For Zn5Hg2TeS6 (R3m), the biaxial strain in the (0001) plane is sought at which the in-plane stress equals −1.05 GPa within a tolerance of 0.20 GPa. The in-plane stress is calculated with PBEsol using VASP. Calculations are available only at -2, -1, +1 and +2 %.

Initially, a run is made at +2 %. It returns 2.17 GPa. The value obtained so far is too high. Since more stretching needs more tensile stress, the next setting is +1 %, which gives 1.10 GPa.

The last two results, joined by a straight line, point to about −1.0 %. The nearest available setting is used, at −1 %, and gives −1.18 GPa. This is within the tolerance of the target, and the search ends here.